The question addressed here is which of 12 crystals of space group P4/mmm reaches an elastic constant C13 of 255 GPa, with a tolerance of 8 GPa. It is answered by calculating the elastic constant C13 with MACE-MPA-0 in MACE 0.3.16, candidate by candidate. The table below shows the formation energy of each candidate, as obtained in earlier calculations.

```
candidate  formation energy (eV/atom)
HfAlNi6                        -0.487
Ba2ZnHgO4                      -1.868
CoNiP2                         -0.040
NbAl2Ru3                       -0.602
HfTaB2                         -0.557
Sr2TaAlO6                      -3.174
Zr2BC                          -0.606
RbHf2InO6                      -2.724
FeCo2Ni                        -0.015
PtRuW6                          0.119
Co3NiRu4                        0.315
TiCu2W                          0.146
```

For crystals of space group P4/mmm, previous results show a tendency for the elastic constant C13 to be higher where the formation energy is higher. This is used to guide the search. The search begins with HfAlNi6, for which the calculated elastic constant C13 is 135 GPa. Too low. The search turns to TiCu2W, whose formation energy of 0.146 eV/atom is higher, and finds 120 GPa. With TiCu2W, the value departs from the target rather than approaching it, so the formation energy cannot be the sole guide. The search is continued. With the value too low, Co3NiRu4 is chosen next for its higher formation energy of 0.315 eV/atom. The calculation returns 249 GPa. This is close enough to the target of 255 GPa, and the search concludes with this crystal after three runs.